# Screening silicon-doped crystals for a target substitution energy

Using PBEsol in VASP 6.6.1, we look for a crystal with a substitution energy of 1.383 eV, within 0.090 eV, among 14 silicon-doped crystals. The candidates are calculated one by one.

We start from the change in volume per atom of each candidate, which earlier calculations provide. The values are collected below.

| candidate | crystal structure | defect | change in volume (%) |
|---|---|---|---|
| Al3CoCuIr | P4mm | Si-doped, cell of 24 atoms | −0.60 |
| TaAlO4 | Cmmm | Si-doped, cell of 24 atoms | −1.83 |
| HfNb2CN2 | P-3m1 | Si-doped, cell of 24 atoms | 4.78 |
| Zn2AuPtGe2 | R3m | Si-doped, cell of 24 atoms | −0.77 |
| AlIn2As3 | I-4m2 | Si-doped, cell of 30 atoms | 0.03 |
| Al2CS | P3m1 | Si-doped, cell of 36 atoms | −0.48 |
| Al3Ga2P5 | Imm2 | Si-doped, cell of 30 atoms | −1.06 |
| YAgGe | P-62m | Si-doped, cell of 27 atoms | −0.30 |
| TiTaAl4 | Amm2 | Si-doped, cell of 36 atoms | −0.47 |
| ZrCoSb | half-Heusler | Si-doped, cell of 24 atoms | −1.46 |
| FeSb | Cmcm | Si-doped, cell of 32 atoms | −1.50 |
| TiAlNi2 | Heusler | Si-doped, cell of 32 atoms | −0.63 |
| AlCuTeS | I2_12_12_1 | Si-doped, cell of 32 atoms | 0.09 |
| AlBP2 | P-4m2 | Si-doped, cell of 32 atoms | 0.09 |

Earlier results tell us something useful here: among silicon-doped crystals, the substitution energy is mostly higher when the change in volume per atom is larger. The choice of candidates follows this trend. First we calculate Si-doped AlIn2As3 and obtain 1.728 eV. The result is above the target. We therefore pick a crystal with a smaller change in volume per atom, Si-doped Al2CS (−0.48 %), and get 2.210 eV. With Si-doped Al2CS, the result moved the wrong way. The rule of thumb does not always hold, so other things besides the change in volume per atom matter. The search continues. Since we are above the target, we move to a smaller change in volume per atom and try Si-doped TaAlO4, with a change in volume per atom of −1.83 %. This gives 1.375 eV. That meets the target of 1.383 eV within the tolerance, so this is the crystal we wanted.